**Finding the shear strain between [100] and [001] at which AlInAsP (Pmm2) reaches a target band gap**

The aim is the shear strain between [100] and [001] at which AlInAsP (Pmm2) has a band gap of 1.46 eV, to within 0.01 eV. Calculations use rSCAN in GPAW 26.7.0. The choice is limited to 0, +1.5, +3 and +4.5 %, since calculations are possible at these settings and at no others.

A first run at 0 % yields 1.49 eV.

The opening run, at the extreme setting, gave a value above the target. That leaves settings on a single side, and +3 % came next, with a result of 1.39 eV.

A linear estimate puts the target at roughly +0.9 %, so the next run is at +1.5 %, the closest setting. It gives 1.46 eV.

Since the result is within the tolerance, the search ends.

The following table gathers these runs in the order in which they were made.

```
strain (%)  band gap (eV)
0                    1.49
3                    1.39
1.5                  1.46
```